## The strain along [001] under uniaxial stress at which Hf2GeN4 (I-42d) reaches a target transverse strain

The task: find the strain along [001] under uniaxial stress at which Hf2GeN4 (I-42d) has a transverse strain of 0.54 %, to within 0.05 %. We compute with BEEF-vdW in VASP. Runs are possible at -2.4, -1.2, +1.2 and +2.4 %, and at no other setting.

A first run at +2.4 % returns -0.49 %. The current result is too low. We use the fact that a crystal that is stretched in one direction usually shrinks across it and choose -1.2 % as the next setting. This run gives 0.26 %. A linear estimate puts the target at about -2.5 %. The closest available setting is -2.4 %, which yields 0.55 %. This matches the target 0.54 % within the tolerance, so no further run is needed. The search uses three runs.